At which strain along [100] under uniaxial stress does the density of FeB (Pnma) reach 6.962 g/cm³, within 0.006 g/cm³? We answer this with CHGNet 0.3.0 calculations in the chgnet package. Calculations are available only at -4.5, -3, -1.5 and 0 %.

A first calculation at 0 % yields 6.925 g/cm³. With the value too low, the next step follows from physics: stretching a crystal usually lowers its density. Hence -1.5 %, giving 6.960 g/cm³. This meets the target of 6.962 g/cm³ within tolerance, ending the search after two runs.